For GaInAsP (Pmm2), the biaxial strain in the (100) plane that brings the in-plane stress to 0.622 GPa within 0.100 GPa was sought through calculations with PET-MAD-S 1.6+D3(BJ) in UPET 0.3.1. Runs are restricted to the settings -1, -0.5, +0.5 and +1 %.

The calculation at −0.5 %, the first of the series, gave −0.730 GPa. Because more stretching needs more tensile stress, a value that is too low indicates on which side the next setting should lie. Accordingly, +1 % was tried, with a result of 1.323 GPa. By a linear estimate, the target is reached at about +0.49 %. The run at the nearest setting, +0.5 %, yielded 0.653 GPa. With this, the target was reached to within the tolerance after three runs in total.